Screening crystals that contain oxygen for a given minimum direct gap

Using r2SCAN in the unnamed code, the minimum direct gap is calculated for candidates from a set of 15 crystals that contain oxygen, one after another, until one reaches 7.599 eV within 0.200 eV. The crystal structures were relaxed beforehand with a different method, r2SCAN+rVV10.

Before the search, the mean atomic mass of all candidates is known. The values are given below.

<table>
<tr><th>candidate</th><th>structure</th><th>mean atomic mass (u)</th></tr>
<tr><td>PbO</td><td>P6_3mc</td><td>111.6</td></tr>
<tr><td>Ge3Sn5O8</td><td>Imm2</td><td>58.7</td></tr>
<tr><td>MgZnSn2O4</td><td>P4mm</td><td>48.9</td></tr>
<tr><td>SnO</td><td>Pmn2_1</td><td>67.4</td></tr>
<tr><td>HfTa2GeO8</td><td>Pmm2</td><td>61.8</td></tr>
<tr><td>CO2</td><td>Pa-3</td><td>14.7</td></tr>
<tr><td>GeSn3O4</td><td>P4mm</td><td>61.6</td></tr>
<tr><td>ZnCdSn2O4</td><td>P4mm</td><td>59.9</td></tr>
<tr><td>CO2</td><td>rutile</td><td>14.7</td></tr>
<tr><td>HfTi2GeO8</td><td>Pmm2</td><td>39.6</td></tr>
<tr><td>MoO3</td><td>P2_1/m</td><td>36.0</td></tr>
<tr><td>HfSi2GeO8</td><td>Pmm2</td><td>36.3</td></tr>
<tr><td>ZnMoO4</td><td>C2/c</td><td>37.6</td></tr>
<tr><td>CaZnSn2O4</td><td>P4mm</td><td>50.9</td></tr>
<tr><td>HfGeSn2O8</td><td>Pmm2</td><td>51.4</td></tr>
</table>

The choice is guided by earlier results for crystals that contain oxygen, in which a higher mean atomic mass was mostly accompanied by a smaller minimum direct gap.

The first calculation is made for ZnMoO4 and yields 3.200 eV. The result lies below the target, so the search turns to CO2 (Pa-3), whose mean atomic mass of 14.7 u is lower. Its calculated value is 7.595 eV. Since this result is within the tolerance of the target value, the search among the candidates is complete.